The aim is to find, among 9 crystals that contain lanthanum, one with a maximum zone-centre phonon frequency without LO shift of 563.18 cm⁻¹, to within 20.00 cm⁻¹. Candidates are calculated one after another with MACE-MPA-0+D3(BJ), using MACE. Earlier calculations give the following values of bulk modulus for the candidates.

```
candidate	structure	bulk modulus (GPa)
La2ZnSiO6	P4/mmm	184.7
NaLaTe2	R-3m	28.3
LaYAl2O6	P4/mmm	200.1
LaAlAu2O4	C2/m	112.8
CsLaAu4O8	I-4	99.6
LaSc2N3	P-3m1	171.0
LaLuS3	P2_1/m	55.4
La2YCu3O6	C2/m	109.6
La2TaNbO8	P2	138.9
```

In previous results for crystals that contain lanthanum, the maximum zone-centre phonon frequency without LO shift is mostly higher when the bulk modulus is higher. That trend guides which candidate to try.

We start with La2ZnSiO6. Its maximum zone-centre phonon frequency without LO shift comes out as 866.08 cm⁻¹. Since the value lies above the target, we take La2YCu3O6, whose bulk modulus is lower at 109.6 GPa. Its result is 649.43 cm⁻¹. Through the last two results a straight line suggests a bulk modulus near 79.7 GPa. CsLaAu4O8, at 99.6 GPa, is the nearest of the remaining candidates and gives 608.89 cm⁻¹. That is above the target, so the next candidate has a lower bulk modulus: LaLuS3, at 55.4 GPa. It gives 335.88 cm⁻¹. Summary after four runs: the wanted crystal should have a bulk modulus somewhere between 55.4 GPa and 99.6 GPa, going by the results and the rule behind the search. The untried candidates all lie outside this range, so the search ends here. The closest value obtained was 608.89 cm⁻¹, for CsLaAu4O8.